We set out to find which of 8 crystals of two elements has an effective electron mass of 2.739 mₑ, within 0.020 mₑ, calculating the effective electron mass with PBE+U in SIESTA 5.4.2 for one candidate at a time. Structural relaxation had already been carried out with PBE before these values were calculated. The minimum direct gap of each candidate is known from earlier calculations and is listed in the table below.

\begin{tabular}{lrr}
\hline
candidate & structure & minimum direct gap (eV) \\
\hline
HfO2 & P4\_2/nmc & 4.7 \\
TiO2 & P4\_2/nmc & 2.8 \\
SiO2 & C222\_1 & 6.4 \\
GeO2 & C222\_1 & 3.3 \\
TiO2 & C222\_1 & 3.7 \\
ZrO2 & P4\_2/nmc & 4.0 \\
SnO2 & P4\_2/nmc & 0.7 \\
SnO2 & C222\_1 & 2.2 \\
\hline
\end{tabular}

Among crystals of two elements, a larger minimum direct gap has generally gone together with a larger effective electron mass in earlier results, so the search was steered accordingly.

We began with GeO2 and obtained an effective electron mass of 0.762 mₑ. That was lower than wanted, so the search continued with SiO2, which has a larger minimum direct gap at 6.4 eV. Its result was 2.734 mₑ. This is the crystal that was sought, so the search ended here after two runs.